Which of 16 crystals that contain nickel has a mean nearest-neighbour distance of 2.53 Å, within 0.03 Å? The search answers this by calculating one candidate at a time with PET-MAD-S 1.6 in UPET.

The following table gives the mean atomic mass of each candidate, known beforehand.

\begin{tabular}{lrr}
\hline
candidate & structure & mean atomic mass (u) \\
\hline
Ni3O4 & Fd-3m & 34.30 \\
Zr2NiPtSi4 & Cmc2\_1 & 68.57 \\
NiRuGe2 & P2\_1/m & 76.26 \\
LiNiO2 & I4\_1/amd & 24.41 \\
NiSb2 & Pnnm & 100.74 \\
Ni2NF & P-4m2 & 37.60 \\
La2InNi2 & P4/mbm & 102.01 \\
Co2Ni2RuSi10 & I4mm & 41.14 \\
NiS & R3m & 45.38 \\
CoNiB2 & Amm2 & 34.81 \\
AlNiCu2 & F-43m & 53.19 \\
NiSi & P4/mmm & 43.39 \\
CoNiSi4 & P4/mmm & 38.33 \\
Ni2SiGe & Pmn2\_1 & 54.53 \\
Ni3Sn2P2 & R-3m & 67.92 \\
CaNi2As2 & I4/mmm & 61.46 \\
\hline
\end{tabular}

Within crystals that contain nickel, the mean nearest-neighbour distance is mostly larger where the mean atomic mass is higher. This rule from earlier results directs the search.

A first calculation for La2InNi2 yields a mean nearest-neighbour distance of 2.80 Å. Too high a value calls for a lower mean atomic mass. The next candidate is NiRuGe2, at 76.26 u. The result is 2.40 Å. This result is too low. A crystal with a higher mean atomic mass is therefore next. This is NiSb2, with a mean atomic mass of 100.74 u. It gives 2.55 Å. This is within the tolerance. This crystal is the one sought.